### Locating a target ionisation energy among films with (001) faces

Using HSE06@PBE in GPAW 26.7.0, candidates from 9 films with (001) faces are calculated one after another to find an ionisation energy of 6.13 eV, within 0.06 eV. The crystal structures had been relaxed with PBEsol before these calculations. Each candidate's band gap, known from earlier calculations, appears in the following table.

| candidate | crystal structure | film | band gap (eV) |
|---|---|---|---|
| Zr3Sn2O10(001) | – | 8 Å, Sn at the surface | 3.263 |
| NaBr(001) | rock salt | 5.9 Å | 5.490 |
| LiAlO2(001) | P4_12_12 | 4.7 Å | 5.115 |
| HfO2(001) | rutile | 8.0 Å | 4.789 |
| Si(001) | diamond | 5.4 Å, H-capped | 2.722 |
| KF(001) | rock salt | 5.3 Å | 7.060 |
| Na4SnS4(001) | P-42_1c | 13.9 Å | 3.110 |
| Cs2AgAuCl4(001) | – | 11 Å, Au at the surface | 2.761 |
| Zr3Si3S4O8(001) | – | 8 Å, S at the surface | 2.419 |

In earlier results for films with (001) faces, the ionisation energy is mostly higher where the band gap is larger. This is used to choose the next candidate.

First in line is Si(001), whose ionisation energy is 5.79 eV.

This is too low, so a crystal with a larger band gap is next: Zr3Sn2O10(001), with 3.263 eV. It gives 7.41 eV.

The last two results, joined by a straight line, point to a band gap near 2.836 eV. Next is Cs2AgAuCl4(001), whose band gap of 2.761 eV is closest, and it gives 5.94 eV.

According to a straight line through the last two points, a band gap of about 2.826 eV should meet the target. The closest remaining choice, Na4SnS4(001) at 3.110 eV, gives 6.66 eV.

Here the screening comes to an end with no hit. The rule behind the search, together with the results so far, calls for a band gap between 2.761 eV and 3.110 eV, and the list of untried candidates holds none in that range. With 5.94 eV, the value for Cs2AgAuCl4(001) was the closest.